## A search of crystals that contain cobalt for a given formation energy

Which of the 16 crystals that contain cobalt has a formation energy of 0.1625 eV/atom? A result within 0.0300 eV/atom is accepted, and the formation energy is obtained for each candidate separately from PBEsol calculations in GPAW. Values of mean atomic mass, already available for all candidates, are listed here.

```
candidate      structure  mean atomic mass (u)
ZrCoH3              Cmcm                 30.64
CoNi2AuSi4            Pm                 60.70
CoPtB2            P2_1/m                 68.91
CoP              WC type                 44.95
Fe3CoB4           C222_1                 33.71
Co7Pt               Fmm2                 75.95
ZrHfCo2Ni2Si4       C222                 61.73
CoCuRhIr            P3m1                104.40
Fe5Co3NiPt          Amm2                 70.98
V2FeCoNi6Pd6       I-42m                 75.46
CoBi           NiAs type                133.96
Mn2CoRh          Heusler                 67.93
TiCo6Si2Ge4        P-6m2                 57.55
Co2NiPtSi4          Pmm2                 60.50
CoCu                P2/m                 61.24
Co3SiGe             P3m1                 55.50
```

For crystals that contain cobalt, earlier results indicate that the formation energy is mostly higher where the mean atomic mass is higher. This trend is used in choosing the next candidate.

For Co7Pt, taken first, the formation energy comes out as −0.0174 eV/atom.

This is too low, so a crystal with a higher mean atomic mass is taken next: CoCuRhIr, whose mean atomic mass is 104.40 u. It gives 0.0703 eV/atom.

As the result is too low, CoBi is taken next, its mean atomic mass of 133.96 u being higher. The calculation gives 0.1558 eV/atom.

This crystal is therefore the one sought, and the search is ended.